Biaxial strain in the (001) plane and the volume per atom of Na2Sb2TeSe3 (Pm)

We seek the biaxial strain in the (001) plane at which Na2Sb2TeSe3 (Pm) has a volume per atom of 25.788 Å³, within 0.040 Å³. The answer comes from PBEsol calculations in GPAW. We can compute results at -3, -2, -1 and 0 %, and at no other setting.

A first run at −2 % gives 26.053 Å³. The value so far is too high. It is known that stretching a crystal usually gives it more volume. The next run therefore used −3 % and gave 25.761 Å³. The value falls within the tolerance. The search took two runs in all.